The task was to find a crystal with a product of resistivity and mean free path of 19.17 ×10⁻¹⁶ Ω m², within 1.00 ×10⁻¹⁶ Ω m², among 9 crystals that contain tellurium. Calculations used PBE+D3(BJ) in VASP, one crystal after another.

We started from earlier results. The table gives the Fermi velocity for each candidate.

```
candidate  structure  mean Fermi velocity (×10⁵ m/s)
IrTe2      CdI2 type                             6.1
TiTe2      CdI2 type                             4.6
NbTe2            R3m                             2.5
PdTeSe          P3m1                             6.3
ZrTeSe          P3m1                             4.2
PtTeS           P3m1                             4.9
TaTe2           R-3m                             5.0
HfTeS           P3m1                             3.9
TaTe2            R3m                             2.7
```

Earlier results for crystals that contain tellurium showed a pattern. Those with a higher Fermi velocity mostly had a smaller product of resistivity and mean free path. This guided the choice.

A first calculation on PdTeSe gave a product of resistivity and mean free path of 12.93 ×10⁻¹⁶ Ω m².

This was too low. We picked IrTe2, with a lower Fermi velocity of 6.1 ×10⁵ m/s. The result was 12.34 ×10⁻¹⁶ Ω m².

This time the rule of thumb failed. IrTe2 was further from the target. So Fermi velocity was not all that counted, and we continued. Since the value falls short of the target, the next candidate should have a lower Fermi velocity. This is TaTe2 (R-3m), at 5.0 ×10⁵ m/s, which yields 14.73 ×10⁻¹⁶ Ω m².

A straight line through the last two results put the target at a Fermi velocity of about 3.0 ×10⁵ m/s. Of the crystals left, TaTe2 (R3m) came nearest, with 2.7 ×10⁵ m/s. It gave 18.81 ×10⁻¹⁶ Ω m².

This crystal met the target of 19.17 ×10⁻¹⁶ Ω m². The search ended.